Calculations with PET-OMAD-S in UPET 0.3.1 serve to establish the pressure at which CaCuO2 (P4/mmm) attains a volume per atom of 11.46 Å³, within 0.07 Å³. The available runs are restricted to the settings 0, 5, 10 and 20 GPa.

The first run, at 5 GPa, gives 11.05 Å³. As the current value is too low and pressure lowers the volume per atom, the search moves to 0 GPa. The result there is 11.48 Å³. This lies within the tolerance, and the search is complete after two runs. Interpolation between the runs places exactly 11.46 Å³ at about 0.23 GPa.